The task is to find, among 14 crystals of space group Cm that contain arsenic, a crystal with a density of 4.994 g/cm³, within 0.070 g/cm³. Candidates are calculated one at a time with LDA in CP2K 2026.2. The mean atomic mass of each candidate is already known and is listed below.

| candidate | mean atomic mass (u) |
|---|---|
| Al4SbAsP2 | 45.82 |
| AlGa2InAs4 | 72.62 |
| B4SbAsP2 | 37.73 |
| Ga3AsP2 | 57.67 |
| Al2In2BAs5 | 66.90 |
| GaIn4Sb3As2 | 104.41 |
| AlGa2InAsP3 | 56.14 |
| Ga4SbAsP2 | 67.19 |
| AlGa3InAsP4 | 54.98 |
| Al2In2AsN3 | 50.07 |
| Al4SbAs3 | 56.81 |
| AlGa2InSb3As | 90.18 |
| In4SbAsP2 | 89.74 |
| Sb2As2Te3S3 | 87.23 |

Among crystals of space group Cm that contain arsenic, those with a higher mean atomic mass have mostly had a higher density in earlier results, and the search uses this as a guide.

First, Al4SbAs3 is calculated. Its density is 3.972 g/cm³. Since the value falls short of the target, a crystal with a higher mean atomic mass is chosen next. This is Sb2As2Te3S3, at 87.23 u, which gives 5.739 g/cm³. Drawing a straight line through the two latest results gives a mean atomic mass of roughly 74.40 u. Among the candidates left, AlGa2InAs4 (72.62 u) is closest and gives 5.127 g/cm³. A straight line through the last two results puts the target at a mean atomic mass of about 69.44 u. Of the remaining candidates, Ga4SbAsP2 comes nearest (67.19 u) and gives 5.033 g/cm³. The search ends here, since this crystal meets the target within the tolerance.